**Finding the share of Ga replaced by In that sets the mean nearest-neighbour distance of GaCuO2 (R-3m)**

For GaCuO2 (R-3m), the share of Ga replaced by In is adjusted until the mean nearest-neighbour distance comes to 1.890 Å, within 0.002 Å. The mean nearest-neighbour distance is calculated with PET-OMAD-S in UPET. Runs are available only at 0, 33.3, 66.7 and 100 %.

The search starts at 100 %. The result is 1.912 Å.

The starting setting was the most extreme one available. Its value exceeded the target. Settings on the far side do not exist, so the search moved the other way. With 33.3 %, the value is 1.890 Å.

The search finished after two runs. The last result is within the tolerance.